At what pressure does the density of LaNb2AgO7 (I-4m2) reach 5.701 g/cm³, within 0.020 g/cm³? To be settled by PBEsol calculations in the unnamed plane-wave code. Possible settings for the runs: 0, 2.5, 5, 7.5 and 10 GPa only.

First run at 10 GPa: 6.179 g/cm³.

The result is too high, and pressure raises the density. Moved to 7.5 GPa accordingly, which gives 6.066 g/cm³.

The last two runs, joined by a straight line, meet the target at roughly -0.6 GPa. Using 0 GPa, the nearest available, gives 5.695 g/cm³.

Inside the tolerance, so search finished. Total: three runs.